Searching crystals that contain zirconium for a given formation energy

Which of 11 crystals that contain zirconium has a formation energy of -0.6655 eV/atom, within 0.1000 eV/atom? To answer this, the candidates are calculated one at a time with r2SCAN+rVV10 in VASP 6.6.1. The table below lists the mean nearest-neighbour distance of each candidate. These values come from earlier calculations.

| candidate | mean nearest-neighbour distance (Å) |
|---|---|
| ZrSi2C3 (P3m1) | 1.8707 |
| ZrMoTe2Se2 (Pm) | 2.6642 |
| ZrGeO3 (I4/m) | 1.9201 |
| ZrRh3 (Cu3Au type) | 2.7746 |
| ZrMoTe4 (P-6m2) | 2.8225 |
| ZrTiGe2O8 (I-4m2) | 1.8072 |
| Zr2As2S (P-3m1) | 2.6389 |
| SrZr2PbO6 (P4/mmm) | 2.2399 |
| ZrIr3 (Cu3Au type) | 2.7948 |
| Zr2Ta (P3m1) | 2.9083 |
| ZrHfN2 (P-6m2) | 2.2658 |

For crystals that contain zirconium, a larger mean nearest-neighbour distance mostly goes with a higher formation energy. The search uses this as a guide. The first candidate is ZrTiGe2O8. Its formation energy comes out as -2.6432 eV/atom. This falls short of the target. The next crystal, Zr2As2S, has a larger mean nearest-neighbour distance of 2.6389 Å. Its result is -1.0495 eV/atom. On a straight line through the last two points, the target lies at a mean nearest-neighbour distance of about 2.8393 Å. ZrMoTe4, with 2.8225 Å, is nearest among those left. Its result is -0.5618 eV/atom. A straight line through the last two results puts the target at a mean nearest-neighbour distance of about 2.7835 Å. Of the candidates left, ZrRh3 comes nearest, at 2.7746 Å. It gives -0.7454 eV/atom. This crystal fits. Four runs were made in all.